Dependence of the density of Ti2V2Si3Ge (Pm) on strain along [100] under uniaxial stress

The question addressed is at which strain along [100] under uniaxial stress the density of Ti2V2Si3Ge (Pm) comes to 5.25 g/cm³, within 0.01 g/cm³. It is answered with MACE-MPA-0 calculations in MACE. Runs are possible only at the following settings: -2.4, -1.2, 0, +1.2 and +2.4 %.

The search is started at 0 %, where 5.18 g/cm³ is obtained. Because stretching a crystal usually lowers its density, and the value so far is too low, the search was moved to -2.4 %. A value of 5.25 g/cm³ was found. The result is close enough to 5.25 g/cm³, so the search is ended. In total, two runs were made.